**Locating a wanted effective hole mass among crystals of space group Fm-3m**

The task is to find, among 13 crystals of space group Fm-3m, the one with an effective hole mass of 0.722 mₑ within 0.040 mₑ. Calculations with LDA in VASP treat the candidates one by one.

Each candidate already has a calculated minimum direct gap from earlier work, listed here:

```
candidate  minimum direct gap (eV)
Ba2TaBiO6                     2.39
TaAlGe2O6                     2.00
BaCaHf2O6                     3.53
Cs2TlBiF6                     2.32
Ba2TaAsO6                     2.11
Cs2NaBiF6                     5.20
MgWPb2O6                      2.62
Ba2TaSbO6                     1.53
HfTiSn2O6                     1.72
Li3Sb                         2.71
Cs2AgBiF6                     3.21
Cs2RbBiF6                     4.74
Zn6SnO8                       1.21
```

In earlier results for crystals of space group Fm-3m, the effective hole mass is mostly larger when the minimum direct gap is larger. The candidates are chosen with this in mind. HfTiSn2O6 comes first and gives 0.348 mₑ. That is too low, so the next candidate has a larger minimum direct gap: Ba2TaAsO6, with a minimum direct gap of 2.11 eV. It gives 0.325 mₑ. Against the rule of thumb, Ba2TaAsO6 lands further from the target. The minimum direct gap is not all that counts. Since the value lies below the target, the search picks Ba2TaBiO6, whose minimum direct gap of 2.39 eV is larger. It gives 0.350 mₑ. The result falls short of the target. The search moves to a larger minimum direct gap and takes Li3Sb (2.71 eV), which gives 0.274 mₑ. With Li3Sb, the result drifts away from the target, so the rule based on the minimum direct gap does not hold here. Since the value lies below the target, the search picks Cs2AgBiF6, whose minimum direct gap of 3.21 eV is larger. It gives 0.740 mₑ. This crystal meets the target of 0.722 mₑ, so no further candidate follows.